Using PBE in VASP, we calculate the volume per atom of 11 crystals of space group R3 in sequence until one reaches 12.1 Å³ within 0.4 Å³. For all candidates, the mean atomic mass is available beforehand:

| candidate | mean atomic mass (u) |
|---|---|
| Al3GaSe6 | 62.4 |
| Mg2SiSnO6 | 29.1 |
| NaLiTaNbS6 | 49.6 |
| LaTiRu2O6 | 48.5 |
| TiCo3O6 | 32.1 |
| Al3Pd4Pb | 89.2 |
| CoCuGe2O6 | 36.4 |
| FeNi2SbO6 | 39.1 |
| Ru4Ge3Sn | 92.6 |
| Cr3FeSi4 | 40.5 |
| Mg2WGeO6 | 40.1 |

Earlier results for crystals of space group R3 show that a higher mean atomic mass mostly goes with a larger volume per atom, which guides the choice of candidates.

Starting with Al3Pd4Pb, we obtain a volume per atom of 16.4 Å³. The result exceeds the target. We turn to Al3GaSe6, whose mean atomic mass is lower at 62.4 u, and obtain 21.4 Å³. The rule of thumb fails for Al3GaSe6, whose result moved away from the target. The mean atomic mass alone does not decide the outcome. To lower the result, the search moves to a lower mean atomic mass with Mg2SiSnO6 (29.1 u), which gives 10.3 Å³. A linear estimate from the last two results places the target near a mean atomic mass of 34.5 u. The closest remaining candidate, CoCuGe2O6 at 36.4 u, yields 10.2 Å³. Against expectation, the value for CoCuGe2O6 moved away from the target, showing that mean atomic mass is not all that counts. To raise the result, the search moves to a higher mean atomic mass with LaTiRu2O6 (48.5 u), which gives 12.0 Å³. After five runs, this crystal is identified as the one sought.